**Target volume per atom of Ti3MoB4 (Pm): determination of the isotropic strain**

Target: a volume per atom of 10.13 Å³ for Ti3MoB4 (Pm), within 0.04 Å³, set by isotropic strain. Runs use PBEsol in the unnamed plane-wave code. The accessible settings are limited to -0.85, -0.34, 0 and +3.61 %.

Starting at 0 % gives 10.24 Å³. With the value too high and given that a stretched lattice has more volume per atom, the next run uses -0.34 %. It gives 10.13 Å³. The result is within the tolerance, so the search stops here, after two runs.